The task is to find which of 10 selenium vacancies comes to a defect formation energy of 2.521 eV, allowing 0.090 eV. The candidates are calculated with optB88-vdW in CP2K 2026.2, one at a time. From previous calculations, the maximum shift of a host atom is known for all of the candidates. These values are collected in the table.

\begin{tabular}{lrrr}
\hline
candidate & crystal structure & defect & max. shift of a host atom (Å) \\
\hline
Zn2SeS & R3m & Se vacancy (site 1 of 2), cell of 31 atoms & 0.941 \\
WMoSe4 & P-6m2 & Se vacancy (next to 3 Mo), −1.6\% biaxial strain in the (0001) plane, cell of 23 atoms & 0.073 \\
Pb3Se2S & Immm & Se vacancy, cell of 29 atoms & 0.124 \\
Pb4TeSe3 & Cmmm & Se vacancy (site 2 of 2), cell of 31 atoms & 0.154 \\
TaMoSe2S2 & P-6m2 & Se vacancy, cell of 23 atoms & 0.060 \\
BaSe3 & P-42\_1m & Se vacancy (6-fold site), cell of 31 atoms & 0.798 \\
Zr2HfTaSe8 & P2/m & Se vacancy (next to 2 Hf and 1 Zr), cell of 23 atoms & 0.058 \\
PtSn3Se8 & P2/m & Se vacancy (site 3 of 4), cell of 23 atoms & 0.603 \\
PdSeS & P2\_1/c & Se vacancy, cell of 23 atoms & 0.636 \\
Sb4Te2Se3S & Cm & Se vacancy (site 3 of 3), cell of 29 atoms & 0.501 \\
\hline
\end{tabular}

Earlier results for selenium vacancies show that those with a larger maximum shift of a host atom mostly have a lower value of the defect formation energy. This was used to guide the choice of candidates.

For the first candidate, the Se vacancy in TaMoSe2S2, the calculated defect formation energy is 2.926 eV.

Since the result is above the target, a crystal with a larger maximum shift of a host atom is chosen next. This is the Se vacancy in Pb4TeSe3, whose maximum shift of a host atom is 0.154 Å, and it gives 2.436 eV.

This result is close enough to the target of 2.521 eV, so the search ends with this crystal after two runs.